Sought is the crystal among 12 crystals that contain indium with a mean nearest-neighbour distance of 2.816 Å, within 0.040 Å. The mean nearest-neighbour distance is calculated one candidate at a time with r2SCAN in the unnamed plane-wave code. For each candidate, the known mean atomic mass is given in the following table.

```
candidate     structure  mean atomic mass (u)
ScAlIn2O6            R3                    40
Al3GaIn2N6         P3m1                    39
GaInTeSe         P4/mmm                    98
InGe              I-4m2                    94
Al2GaInN4            P1                    37
AlGaIn2AsP3          Cm                    62
GaIn3P4            Amm2                    67
Sc3In        Cu3Au type                    62
In2CdSiO6           R-3                    47
V3In3N8             P-6                    44
InP                Pa-3                    73
LiInSnO4         Pmc2_1                    43
```

Among crystals that contain indium, a higher mean atomic mass has mostly been found together with a larger mean nearest-neighbour distance in earlier calculations, and the search is guided accordingly.

For GaIn3P4, the first candidate, the mean nearest-neighbour distance comes out as 2.462 Å.

Too low. A higher mean atomic mass is chosen next, that of InP (73 u), which yields 2.526 Å.

Since the value is too low, InGe is calculated next for its higher mean atomic mass of 94 u. The result is 2.834 Å.

The search among the crystals ends here, since this one fulfils the condition.